Goal of this workflow: among 12 crystals of space group Imm2 that contain phosphorus, find one whose minimum optical phonon frequency is within 8.00 cm⁻¹ of 47.92 cm⁻¹. The candidates are calculated one at a time in UPET 0.3.1 at the PET-OMAD-S level. Here is the mean nearest-neighbour distance for each candidate, as found in earlier calculations.

| candidate | mean nearest-neighbour distance (Å) |
|---|---|
| B5P3N2 | 1.7096 |
| In3As2P | 2.5777 |
| Ga4InP5 | 2.3713 |
| GaIn2AsP2 | 2.4369 |
| NbAs2PI2 | 2.5569 |
| Al5AsP4 | 2.3755 |
| Ga2In3As4P | 2.5274 |
| Nb6AsP5 | 2.5232 |
| Al3PN2 | 1.9765 |
| Al2InAsP2 | 2.4220 |
| B3PN2 | 1.6438 |
| Al2BAs2P | 2.1855 |

For crystals of space group Imm2 that contain phosphorus, earlier calculations suggest that as mean nearest-neighbour distance rises, minimum optical phonon frequency tends to fall. The choice of the next candidate follows this trend.

First up is NbAs2PI2. The calculation gives a minimum optical phonon frequency of 27.88 cm⁻¹.

That is too low, so we move to a crystal with a smaller mean nearest-neighbour distance: Nb6AsP5, at 2.5232 Å. It gives 118.29 cm⁻¹.

The result is above the target. Next is Ga2In3As4P, whose mean nearest-neighbour distance is larger at 2.5274 Å, and it comes out at 43.00 cm⁻¹.

This is the crystal we were looking for, and the search ends here.